## Tuning the volume per atom of Mg2ZnCdO4 (P4/mmm) through the biaxial strain in the (100) plane

For Mg2ZnCdO4 (P4/mmm), the volume per atom is to be brought to 10.885 Å³, within 0.008 Å³, by varying the biaxial strain in the (100) plane. Calculations with PBE in Quantum ESPRESSO supply the values. The accessible settings are limited to -1.5, -1, -0.5 and 0 %.

At 0 %, the starting point, the result is 11.052 Å³. So far the result is too high. It is known that stretching a crystal usually gives it more volume. The search therefore moves to -1 %, which gives 10.942 Å³. By a linear estimate from the two most recent runs, the target lies at about -1.52 %. At -1.5 %, the nearest available setting, the result is 10.888 Å³. With the target at 10.885 Å³, the result falls within the tolerance. The search therefore stops.